# Identification of a crystal with a specified minimum direct gap among crystals of space group R3m

The aim is to identify which of 11 crystals of space group R3m has a minimum direct gap of 4.252 eV within 0.100 eV. Candidates are calculated one after another with LDA in GPAW.

Values of volume per atom from earlier calculations are given for each candidate in the following table.

```
candidate  volume per atom (Å³)
Al2O3                      8.94
Mg2TeSe                   28.58
InTe                      33.30
MgHgTeSe                  29.38
GePbTeSe                  26.40
Hf2GeN4                   11.92
BaTiO3                    12.39
GaInAsP                   23.46
MgCdSeS                   24.42
AlGaO3                     9.44
InCdPS                    24.24
```

The choice of candidates is guided by earlier results for crystals of space group R3m, in which a larger volume per atom mostly goes with a smaller minimum direct gap.

The calculation of Hf2GeN4 is carried out first and gives 0.716 eV. This result is below the target, so a crystal with a smaller volume per atom is taken next: Al2O3, whose volume per atom is 8.94 Å³. It gives 4.264 eV. This is within the tolerance around the target of 4.252 eV, so this crystal is the one sought. The search is ended after two runs.